# Searching crystals of space group R3m for a target maximum zone-centre phonon frequency without LO shift

Among 11 crystals of space group R3m, we look for a maximum zone-centre phonon frequency without LO shift of 345 cm⁻¹ within 20 cm⁻¹, computing each candidate with PBE in CP2K.

Earlier calculations give the bulk modulus for every candidate, as the following table shows.

```
candidate  bulk modulus (GPa)
KScTeS                  38.64
Al2SbAs                 55.67
TaGaC2                 159.68
InAlSb2                 41.59
CdZnS2                  59.35
ScAuTe2                 11.31
SiGe9                   59.78
ZnGeN2                 141.14
GaInSbAs                46.18
InBSbP                  68.41
BaTiS3                  54.71
```

The choice follows a trend seen in earlier results for crystals of space group R3m. Those with a higher bulk modulus mostly also have a higher maximum zone-centre phonon frequency without LO shift. Candidate one is ZnGeN2, which yields 724 cm⁻¹. To lower the result, we pick Al2SbAs, whose bulk modulus is lower at 55.67 GPa. The calculation gives 345 cm⁻¹. This crystal matches the target of 345 cm⁻¹, and the search stops after two runs.